Question: at which biaxial strain in the (001) plane does the volume per atom of ZrSiGe2O8 (Cmmm) reach 10.685 Å³, within 0.020 Å³? Calculations with revPBE in SIESTA 5.4.2 are used to answer it. Only the following settings can be checked: -1.6, -0.8, 0, +0.8 and +1.6 %.

Starting at 0 % yields 10.441 Å³. So far the value is too low, and stretching a crystal usually gives it more volume. On that basis +1.6 % is next. Outcome: 10.686 Å³. The result meets the target (10.685 Å³) within tolerance. Search complete.